To locate the thickness of a hydrogen-capped film with (11-20) faces that brings the electron affinity of Si3Sn (P3m1) to 3.10 eV (tolerance 0.03 eV), we carried out a series of PBEsol calculations with the unnamed plane-wave code. Calculations are available only at the following settings: 4, 6, 8 and 10 Å.

We began at 8 Å, which yields 3.29 eV. This lies above the target. A second run at 6 Å, needed to determine the direction of change, yields 3.11 eV. This lies within the tolerance of the target value, and the search therefore stops here.